At what biaxial strain in the (110) plane does the volume per atom of Sn (diamond) come to 36.00 Å³, within 0.05 Å³? To answer this, we ran calculations with PBEsol in Quantum ESPRESSO 7.5 at a sequence of settings. The set of settings we were able to run comprises 0, +0.75, +1.5 and +2.25 % and nothing else.

We began at 0 % and obtained 34.99 Å³.

Since stretching a crystal usually gives it more volume, and the value found so far was too low, the search shifted to +1.5 %, where the result was 35.66 Å³.

The last two runs, joined by a straight line, point to about +2.26 %. At +2.25 %, the nearest setting we could use, the calculation gave 36.02 Å³.

This lies within the tolerance, so the search ended here after three runs.

The runs discussed in this report are summarised below, arranged in the order in which they were performed.

```
strain (%),volume per atom (Å³)
0,34.99
1.5,35.66
2.25,36.02
```